Target: a minimum direct gap of 1.456 eV, within 0.090 eV. Candidates: 12 crystals that contain sodium. I calculate them one by one with PBE+D3(BJ), in VASP. The mean atomic mass of each candidate is already known:

| candidate | mean atomic mass (u) |
|---|---|
| Na2S (antifluorite) | 26 |
| NaPBr4 (Cmcm) | 62 |
| NaH2N (P4_2/ncm) | 10 |
| Na4SrSe2F2 (P4/mmm) | 42 |
| NaSnP (P6_3mc) | 58 |
| NaHS (P4/nmm) | 19 |
| NaMgF3 (cubic perovskite) | 21 |
| NaSbP2Se6 (C2) | 68 |
| RbNaI2O8 (R3m) | 41 |
| NaCdP (P6_3mc) | 55 |
| NaHS (P2_1/m) | 19 |
| Na2CaH2Cl2 (P4/mmm) | 23 |

My choice follows earlier results for crystals that contain sodium, in which the minimum direct gap is mostly smaller where the mean atomic mass is higher.

I begin with NaH2N and get a minimum direct gap of 2.583 eV.

That is above the target. Next is Na2CaH2Cl2, with a higher mean atomic mass of 23 u. Result: 2.638 eV.

Na2CaH2Cl2 went the wrong way, contrary to the rule of thumb. The mean atomic mass does not decide everything. The search goes on. To lower the result, a candidate with a higher mean atomic mass is selected, namely RbNaI2O8 (41 u). It yields 2.376 eV.

The result is above the target, so the next pick has a higher mean atomic mass. That is NaCdP, with 55 u, and it gives 0.244 eV.

Linear estimate: the target lies near a mean atomic mass of 47 u. The closest remaining candidate is Na4SrSe2F2 (42 u), which gives 1.511 eV.

So this is the one, and I stop here.